Picking a crystal with a given formation energy from crystals of space group P4/mbm

This search goes through 11 crystals of space group P4/mbm to find one with a formation energy of -0.80 eV/atom, within 0.10 eV/atom. The formation energy is calculated for one candidate at a time, using MACE-MPA-0 in MACE.

Here is the mean nearest-neighbour distance of each candidate, taken from earlier calculations.

```
candidate  mean nearest-neighbour distance (Å)
Sr2Pb3                                  3.2731
SrZrO3                                  2.2233
La2Cu2Ag                                2.8363
LiRh2Si2                                2.5096
MnCr2B2                                 2.0408
Zr2InCo2                                2.6401
NaTaO3                                  2.1080
Hf2Ni2Sn                                2.6344
SrSnO3                                  2.1860
Hf2AlNi2                                2.5884
Y3Au2                                   3.0769
```

Earlier results for crystals of space group P4/mbm show that those with a larger mean nearest-neighbour distance mostly have a higher formation energy. We use that to pick the next candidate. The first candidate, Hf2Ni2Sn, gives -0.56 eV/atom. That is too high. The next candidate, LiRh2Si2, has a smaller mean nearest-neighbour distance (2.5096 Å) and gives -0.76 eV/atom. The result falls inside the tolerance, so this crystal is the one we were after.